Worked example: the thickness of a film with (11-20) faces at which ZnSiN2 (P3m1) reaches a given surface energy

Worked exercise: using PBE in the unnamed code, determine the thickness of a film with (11-20) faces for which the surface energy of ZnSiN2 (P3m1) equals 0.86 J/m² to within 0.01 J/m². Runs are available at 4.6, 7.7, 10.7 and 13.8 Å only, so the answer must be sought among these settings.

The opening run is made at 4.6 Å, and it returns 1.23 J/m². The opening run, at an extreme setting, gave too high a value. That leaves settings on a single side. Next is 10.7 Å, with a result of 0.86 J/m². We are within the tolerance, so the search is complete.